We ask at which biaxial strain in the (001) plane the strain normal to the plane of Na2MgZnAs2 (P-4m2) reaches −1.193 %, within 0.100 %, and answer this with calculations using PBEsol in Quantum ESPRESSO 7.5. Runs are available at -2, -1, +1 and +2 % and at no other settings.

At +1 %, the first calculation yields −0.577 %.

The search now has a value that is too high. Because a crystal that is stretched in a plane usually gets thinner across it, it turns to +2 %, and this run produces −1.183 %.

This meets the target of −1.193 % within the tolerance, so no further runs are needed.